Using HSE06@PBE in GPAW 26.7.0, we calculate the electron affinity of one candidate at a time, looking among 14 films with (001) faces for one that gives 3.364 eV within 0.100 eV. Before these calculations, the crystal structures had been relaxed with a different method, r2SCAN.

The following table collects the band gap of each candidate from earlier calculations.

| candidate | crystal structure | film | band gap (eV) |
|---|---|---|---|
| RbCl(001) | rock salt | 10.0 Å | 6.0 |
| NaCl(001) | rock salt | 11.2 Å | 6.4 |
| RuSe2(001) | Pa-3 | 12.0 Å | 1.4 |
| YAsO4(001) | I4_1/a | 5.6 Å | 5.8 |
| Si(001) | diamond | 6.8 Å, H-capped | 2.4 |
| Al2O3(001) | C2/m | 10.9 Å | 4.7 |
| PtSnSe(001) | P2_13 | 9.5 Å | 0.9 |
| NaSbO2(001) | C2/c | 4.4 Å | 3.7 |
| Cs2Se(001) | Pnma | 10.7 Å | 2.3 |
| Li9Bi2Sb(001) | Immm | 7.0 Å | 1.0 |
| NaBF4(001) | Cmcm | 10.3 Å | 10.0 |
| NaBrO3(001) | P2_13 | 13.3 Å | 6.2 |
| SnO2(001) | Fd-3m | 6.7 Å | 2.7 |
| Si3Sn(001) | Cmcm | 8.0 Å, H-capped | 1.8 |

When we look at earlier results for films with (001) faces, a larger band gap tends to go with a smaller electron affinity. That gives us a sensible way to choose. The first candidate is Al2O3(001), and its electron affinity comes out as 3.187 eV. The result is below the target. Following the rule of thumb, we move to a smaller band gap and choose NaSbO2(001) (3.7 eV), which gives 2.017 eV. The result for NaSbO2(001) moved away from the target, against the rule of thumb. So the band gap is not all that counts, and we go on with the search. Since the value falls short, we look for a smaller band gap. Li9Bi2Sb(001) has 1.0 eV, and its result is 3.367 eV. We are now close enough to the target of 3.364 eV, and this crystal is the one we wanted.